At which biaxial strain in the (0001) plane does the mean nearest-neighbour distance of Ta2NbN3 (R32) reach 2.2543 Å, within 0.0020 Å? This section answers the question with r2SCAN calculations in GPAW. The runs can only be made at the following settings: 0, +1.2, +2.4 and +3.6 %.

The search begins with a run at +1.2 %, which gives 2.2321 Å. To correct a value that is too low, we use the fact that stretching a crystal usually moves its atoms apart. This leads to +2.4 %, and the run gives 2.2436 Å. A linear estimate from the last two runs puts the target near +3.5 %. The nearest setting we can use is +3.6 %. It gives 2.2557 Å. Since this is close enough to 2.2543 Å, the search is complete.